The aim is to locate the biaxial strain in the (0001) plane for which MnFe5 (P-3m1) has a density of 8.756 g/cm³, accurate to 0.020 g/cm³, and VASP calculations at the PBEsol level serve this purpose. Only the settings -1.5, -0.75, 0, +0.75 and +1.5 % are accessible to the calculations, which restricts the comparison to these points.

Starting at -0.75 %, one obtains 8.684 g/cm³. The result so far was too low, and since stretching a crystal usually lowers its density, the next run used -1.5 %, which gave 8.769 g/cm³. As this result falls within the tolerance around the target of 8.756 g/cm³, the search stopped at this point.